Among 14 crystals of four elements, is there one whose effective hole mass comes to 2.12 mₑ, within 0.05 mₑ? The effective hole mass of each candidate is worked out in turn, using GLLB-SC in GPAW 26.7.0. Each structure had first been relaxed with PBE+D3(BJ), a separate method from that used for the calculations themselves. The table that follows sets out the minimum direct gap for each candidate, taken from earlier calculations.

```
candidate    structure  minimum direct gap (eV)
Mo4TeSeS6           Pm                     1.29
HfSn3SeS7         P3m1                     2.01
Bi2Sb2Te5Se         Pm                     0.48
ZrHf2TiS8         P2/m                     1.02
WMoSeS3             Pm                     1.80
Bi3SbTe4Se2         Pm                     0.40
Sb2IBrO2          P4mm                     2.77
WMo3Se5S3         P3m1                     1.60
HfSnSe2S2         P3m1                     2.02
W2Mo2TeSe7        P3m1                     1.58
PtSnSe2S2         P2/m                     0.90
Ca2SnPbF8         P4mm                     5.54
PtSnSeS3            Pm                     1.25
Mo4TeSe6S           Pm                     1.33
```

Earlier results for crystals of four elements show that those with a larger minimum direct gap mostly have a larger effective hole mass as well, which helps to guide the choice.

The first candidate is HfSnSe2S2, with an effective hole mass of 0.42 mₑ.

Too low, so we turn to a larger minimum direct gap, choosing Ca2SnPbF8 (5.54 eV), which gives 2.10 mₑ.

This crystal is the one the search set out to find.